### Matching a wanted effective electron mass within sheets that contain chlorine

Which of 10 sheets that contain chlorine has an effective electron mass of 1.063 mₑ, within 0.030 mₑ? The effective electron mass is computed one candidate at a time with r2SCAN+D3(BJ) in VASP.

Here are the candidates with their band gap, taken from earlier calculations:

| candidate | form | band gap (eV) |
|---|---|---|
| MgCd2Cl6 | 2 layers | 4.68 |
| BiClO | single layer | 3.21 |
| GaTeCl | 2 layers | 2.62 |
| ZnCdBr2Cl2 | 2 layers | 4.00 |
| CdCl2 | 5 layers | 4.25 |
| BiTeCl | 3 layers | 0.44 |
| MgCl2 | 4 layers | 6.66 |
| AlCl3 | 4 layers | 5.97 |
| Cd2I3Cl | single layer | 2.70 |
| YCl3 | single layer | 5.59 |

Earlier results for sheets that contain chlorine show that a larger band gap mostly goes with a larger effective electron mass, which guides the choice here.

First candidate BiTeCl, result 0.186 mₑ. As the value fell short of the target, ZnCdBr2Cl2, whose band gap is larger at 4.00 eV, was calculated next and gave 0.357 mₑ. Too low. A larger band gap should help, so the next candidate is AlCl3, with a band gap of 5.97 eV. It gives 1.078 mₑ. This crystal fits, so the search stops.